Tuning the density of states near the Fermi level of Cu2Sb (P4/nmm) by varying the thickness of a film with (100) faces

Search over thickness of a film with (100) faces for Cu2Sb (P4/nmm), target density of states near the Fermi level 0.27 states/eV per atom within 0.03 states/eV per atom, using vdW-DF2 in SIESTA. The input structures are PBEsol relaxed structures. Choice of setting is restricted to 4, 5.9, 7.9 and 9.9 Å.

Beginning at 7.9 Å: 0.36 states/eV per atom.

Above target, direction unknown. Second run at 5.9 Å: 0.58 states/eV per atom.

The step went the wrong way, so next is 9.9 Å on the other side: 0.28 states/eV per atom.

This lies within tolerance. No further runs are needed.

The runs are collected in the table below, earliest first.

| thickness (Å) | DOS within 0.2 eV of the Fermi level (states/eV per atom) |
|---|---|
| 7.9 | 0.36 |
| 5.9 | 0.58 |
| 9.9 | 0.28 |